### Finding the biaxial strain in the (0001) plane that gives MgZnO2 (R-3m) a chosen volume per atom

The task is to find the biaxial strain in the (0001) plane that brings the volume per atom of MgZnO2 (R-3m) to 9.94 Å³, within 0.03 Å³. Each run is a PET-MAD-S 1.6 calculation in UPET. Runs are available only at 0, +1.5, +3 and +4.5 %.

The search starts at 0 %, which gives 9.53 Å³. At this point the value is too low. A known fact helps here: stretching a crystal usually gives it more volume. It points the search toward +3 %. The value for +3 % is 9.94 Å³. This falls within the tolerance. No further runs are needed.